This search seeks the biaxial strain in the (0001) plane for which the strain normal to the plane of Mg3Au (P6_3/mmc) equals -0.27 % within 0.06 %. All runs are PBEsol calculations in GPAW. Only the settings -1.6, -0.8, +0.8 and +1.6 % are available for calculation.

A first calculation at -0.8 % gives 0.33 %.

The search has so far given a value that is too high. We used the fact that a crystal that is stretched in a plane usually gets thinner across it to choose the next setting. That setting is +0.8 %. The result is -0.30 %.

The deviation from -0.27 % is within the tolerance. In total, the search took two runs.

An interpolation between the runs gives about +0.724 % for exactly -0.27 %.